The aim was to find which of 10 crystals of two elements had a bulk modulus of 94 GPa, within 3 GPa. The bulk modulus was calculated for one candidate at a time with AFQMC in the unnamed plane-wave code. The volume per atom of each candidate was known from earlier calculations and is listed below.

```
candidate     structure  volume per atom (Å³)
MgS           rock salt                  17.4
InP         zinc blende                  25.2
MgSe        zinc blende                  26.0
PbF2           fluorite                  17.1
GaSb        zinc blende                  28.1
MgO           CsCl type                   9.1
CdTe        zinc blende                  34.3
Mg2C       antifluorite                  13.4
Li2O       antifluorite                   8.0
MgO         zinc blende                  12.0
```

Among crystals of two elements, a larger volume per atom had mostly gone with a lower bulk modulus in earlier results. The search used this as a guide, within crystals of two elements only.

For CdTe, the first candidate, the result was 46 GPa.

The result lay below the target. The next candidate, InP, had a smaller volume per atom (25.2 Å³) and gave 77 GPa.

A straight line through the last two results put the target at a volume per atom of about 20.2 Å³. Of the remaining candidates, MgS came nearest (17.4 Å³) and gave 83 GPa.

Since the value fell short of the target, Mg2C was chosen for its smaller volume per atom of 13.4 Å³. Its result was 95 GPa.

With this result inside the tolerance, the crystal was identified and no further candidates were examined. The search used four runs.